At what pressure does the minimum direct gap of Sc2Ge2Te3S2 (Cm) reach 0.430 eV, to within 0.020 eV? In this example we answer that question with PBE calculations in VASP. Each calculation has to use one of the settings listed here: 0, 1.5, 3 and 6 GPa.

We begin at 0 GPa, which gives 0.717 eV.
Our first run sat at one end of the range of settings, and the value it gave was too high. The only way forward is towards the other end, so we try 1.5 GPa next and obtain 0.551 eV.
Fitting a straight line to the last two runs puts the target at about 2.6 GPa. Running at the nearest available setting, 3 GPa, we obtain 0.443 eV.
The result is close enough to the target value of 0.430 eV, so no further runs are needed.